The longitudinal speed of sound of HfC (rock salt) is to reach 7.54 km/s, within 0.08 km/s, by a suitable choice of share of Hf replaced by Nb. Calculations with PET-OMAD-S in UPET find it. Only the settings 0, 25, 50, 75 and 100 % can be used for runs.

A first run at 0 % yields 5.84 km/s.

Too low already at the end setting: this leaves only the settings on one side. Trying 25 % next gives 6.29 km/s.

Drawing a straight line through the last two points puts the target near 94 %. We run the nearest setting, 100 %, and get 7.49 km/s.

Answer: 100 %, which gives 7.49 km/s. Three runs were needed in all.

The table below collects each run in turn, from first to last.

```
share replaced (%)	longitudinal speed of sound (km/s)
0	5.84
25	6.29
100	7.49
```